This section seeks the thickness of a film with (11-20) faces that brings the surface energy of CoCu2Ag (P-6m2) to 1.60 J/m², within 0.01 J/m². The calculations are done with PBEsol in VASP 6.6.1. Only the settings 3.9, 5.2, 6.5 and 7.8 Å were available for the runs.

At 5.2 Å, the first run yields 1.56 J/m². The value is too low. Which way to move is not yet known from one run, so 7.8 Å is tried next and gives 1.48 J/m². Going the other way, the next run is at 3.9 Å and gives 1.60 J/m². The tolerance is satisfied at this point, which concludes the search.

In the table below, the runs described above appear in the order in which they were carried out.

```
thickness (Å)  surface energy (J/m²)
5.2                             1.56
7.8                             1.48
3.9                             1.60
```